A target Debye temperature among crystals with the cubic perovskite structure

This section searches 9 crystals with the cubic perovskite structure for a Debye temperature of 413.53 K, with a tolerance of 10.00 K. The calculations use LDA in CP2K and proceed candidate by candidate.

Earlier calculations give the mean nearest-neighbour distance of every candidate. These values are collected in the following table.

```
candidate  mean nearest-neighbour distance (Å)
KBiO3                                   2.2748
CsBiO3                                  2.3466
RbBiO3                                  2.2991
YTiO3                                   2.0597
TlBiO3                                  2.2941
PbTiO3                                  2.1026
RbAsO3                                  2.0895
RbCdBr3                                 2.9246
CsCdCl3                                 2.7910
```

Among crystals with the cubic perovskite structure, a larger mean nearest-neighbour distance has in earlier results mostly gone together with a lower Debye temperature. The search draws on this tendency. A first calculation for YTiO3 gives a Debye temperature of 543.20 K. This is too high, so a crystal with a larger mean nearest-neighbour distance comes next. It is CsBiO3, with a mean nearest-neighbour distance of 2.3466 Å, and it gives 374.90 K. The last two results define a straight line. It reaches the target at a mean nearest-neighbour distance of roughly 2.2807 Å, so KBiO3, at 2.2748 Å, is next. Its value is 442.09 K. By a linear estimate from the last two results, the target corresponds to a mean nearest-neighbour distance near 2.3053 Å. The closest remaining candidate is RbBiO3 (2.2991 Å), which yields 417.68 K. This value is close enough to the target of 413.53 K. The search among the crystals ends here.